### Finding a crystal with a set lattice parameter a among crystals with the wurtzite structure

Here the question was which of 12 crystals with the wurtzite structure reaches a lattice parameter a of 3.9321 Å, to within 0.0400 Å. The candidates were done one after another with SevenNet-0 in SevenNet 0.13.0.

Before starting, we already had the mean atomic mass for all candidates, given in the following table.

| candidate | mean atomic mass (u) |
|---|---|
| MnO | 35.5 |
| SiPb | 117.6 |
| MgO | 20.2 |
| SiGe | 50.4 |
| ZnO | 40.7 |
| BeTe | 68.3 |
| AlSb | 74.4 |
| AlAs | 51.0 |
| BeS | 20.5 |
| InAs | 94.9 |
| CuI | 95.2 |
| GaN | 41.9 |

Earlier results for crystals with the wurtzite structure show that those with a higher mean atomic mass mostly have a larger lattice parameter a. That gives a sensible way to choose which candidate to try.

The first candidate is BeS, and its lattice parameter a comes out at 3.4461 Å. The value is too low. Going to a higher mean atomic mass leads to AlAs at 51.0 u, which gives 4.0421 Å. A linear estimate from the last two runs gives a mean atomic mass of roughly 45.4 u. The nearest crystal still available is GaN (41.9 u), with a result of 3.2174 Å. A straight line through the last two results puts the target at a mean atomic mass of about 49.8 u. Of the crystals left, SiGe comes nearest (50.4 u), and it gives 3.9340 Å. This crystal is the answer, since its result is within the tolerance of the target.